Which of the crystals that contain tungsten has the wanted mean nearest-neighbour distance

Using r2SCAN in VASP, we calculate the mean nearest-neighbour distance of 9 crystals that contain tungsten one at a time until one reaches 1.999 Å, within 0.030 Å.

The table below gives the mean atomic mass of each candidate, which is already known.

```
candidate  structure  mean atomic mass (u)
WMoO6          Fm-3m                 46.97
WMoC          Pca2_1                 97.27
Ta2W2CN         P2/m                125.93
HfWSi2O8        Imm2                 45.54
Ti2WMoC4        C2/m                 52.95
NbWO4        P-42_1m                 56.79
WSi2GeO8        Pmmm                 36.72
Al5W3           Pmmm                 85.80
Ni7W           Fm-3m                 74.34
```

For crystals that contain tungsten, earlier results indicate that the mean atomic mass and the mean nearest-neighbour distance mostly rise together, with a higher mean atomic mass going with a larger mean nearest-neighbour distance. We let this guide the search.

The first candidate is Ni7W, whose mean nearest-neighbour distance comes out at 2.506 Å. The value is too high. A lower mean atomic mass should help, so we take WSi2GeO8, whose mean atomic mass is 36.72 u, and obtain 1.817 Å. A linear estimate based on the last two results gives a mean atomic mass of about 46.66 u, and WMoO6, with 46.97 u, is closest among the remaining candidates. Its result is 1.897 Å. On a straight line through the last two points, the target corresponds to a mean atomic mass of about 60.04 u. We therefore take NbWO4, whose mean atomic mass of 56.79 u is the closest left, and obtain 2.000 Å. This crystal satisfies the target of 1.999 Å, which ends the search.